Goal: find the biaxial strain in the (100) plane at which the volume per atom of LiBiO2 (P4mm) reaches 14.12 Å³, within 0.03 Å³. Calculations with r2SCAN+D4 in VASP 6.6.1. Runs are possible only at 0, +1.5, +3 and +4.5 %.

Starting at 0 %: 13.95 Å³. Current result: too low. Because stretching a crystal usually gives it more volume, +1.5 % is the setting to try next. The run gives 14.12 Å³. Close enough to the target of 14.12 Å³. Search finished.